Here we search 10 crystals that contain gallium for one with a band gap of 4.18 eV, with a tolerance of 0.08 eV. Each step is a PBEsol calculation in VASP 6.6.1 for a single candidate. From earlier calculations, we already know the formation energy of each candidate. They are listed here.

```
candidate      structure  formation energy (eV/atom)
Rb4TaGaF12         P-3m1                     −3.0023
Ta3NbGa4O16        I-42m                     −2.4465
NaGaTe2            I-42d                     −0.5328
LiGaNiCl6          P-31c                     −1.0387
GaCo3SnS2           R-3m                     −0.4535
Ga6Sb2AsP3            P1                     −0.2590
Sc4AlGaIn4N10         Pm                     −0.8679
Ga3AsPN             P3m1                     −0.1827
Ga2In2Bi3Sb           Pm                      0.0282
ScGa2N3             P3m1                     −0.9253
```

Among crystals that contain gallium, earlier results show that the band gap is mostly smaller when the formation energy is higher. This guides our choice of candidate. First up is Ga3AsPN, for which we obtain 0.00 eV. Since the value falls short, we look for a lower formation energy. Ta3NbGa4O16 has −2.4465 eV/atom, and its result is 2.09 eV. To bring the value up toward the target, we try Rb4TaGaF12, with a lower formation energy of −3.0023 eV/atom. The result is 4.20 eV. This lies within the tolerance, so the search ends with this crystal.